## How the share of Se replaced by Br sets the lattice parameter b of Cd3Se2S (Cm)

Using PET-MAD-S 1.6 in UPET, we will search for the share of Se replaced by Br at which the lattice parameter b of Cd3Se2S (Cm) comes to 4.2835 Å, allowing a deviation of 0.0020 Å. Before you choose, check which settings are available. The calculations exist only for 0, 8.33, 12.5 and 25 %.

As a first run, we take 8.33 %. This gives 4.2934 Å. Too high so far. One run is not enough to tell the direction, so the next calculation is at 12.5 %, giving 4.2992 Å. Using a straight line through the two latest results, the estimate is about 1.2 %. The closest setting we can use is 0 %, and it yields 4.2833 Å. We are now within the tolerance, which ends the search after three runs.